### Finding the biaxial strain in the (001) plane for a target volume per atom in Cd4Te2SeS (Pm)

Calculations with PET-OMAD-S in UPET are used to find a suitable biaxial strain in the (001) plane for Cd4Te2SeS (Pm). The target is a volume per atom of 30.2 Å³. The tolerance is 0.1 Å³. Runs are possible only at the following settings: -2.4, -1.2, 0, +1.2 and +2.4 %.

A first calculation is made at -1.2 %. It returns 29.8 Å³. The value so far is too low. Since stretching a crystal usually gives it more volume, the next setting is taken from the side this points to. That setting is +1.2 %. It gives 30.5 Å³.

Fitting a straight line to the last two runs gives an estimate of +0.2 %. The run is made at 0 %, the nearest available setting. The result is 30.2 Å³. The result is close enough to the target. The search finishes after three runs.